# A worked search: the Debye temperature of crystals of three elements

In this example we had 9 crystals of three elements and wanted to find one with a Debye temperature of 302.9 K, within 10.0 K. We calculated the Debye temperature with PET-OMAD-S in UPET, one candidate at a time.

We began by looking up the mean nearest-neighbour distance of each candidate, which earlier calculations had already provided. These values are collected here.

| candidate | mean nearest-neighbour distance (Å) |
|---|---|
| Y3ZnAg2 (P-3m1) | 3.06 |
| Al4As3N (P-43m) | 2.16 |
| SrCd2Ge2 (I4/mmm) | 2.80 |
| W2MoSn6 (C222) | 2.88 |
| Y2C3N6 (C2/m) | 1.43 |
| TaInNi2 (Heusler) | 2.64 |
| Li2CrO4 (Cmcm) | 1.75 |
| CdHg2Te3 (I-4m2) | 2.82 |
| BaCd2P2 (P-3m1) | 2.76 |

We used a trend seen in earlier results for crystals of three elements: those with a larger mean nearest-neighbour distance mostly had a lower Debye temperature. This guided which candidate we picked. As the first candidate we took Y2C3N6. The result was 507.8 K. Too high. We moved to a crystal with a larger mean nearest-neighbour distance and chose Al4As3N, at 2.16 Å. Its result was 423.7 K. The result was above the target. We therefore picked BaCd2P2, with a larger mean nearest-neighbour distance of 2.76 Å, and got 269.6 K. We drew a straight line through the last two results. It reached the target at a mean nearest-neighbour distance of about 2.63 Å, so we took TaInNi2, the closest remaining candidate at 2.64 Å. It gave 293.3 K. Its result fell within the tolerance of the target, and we ended the search after four runs.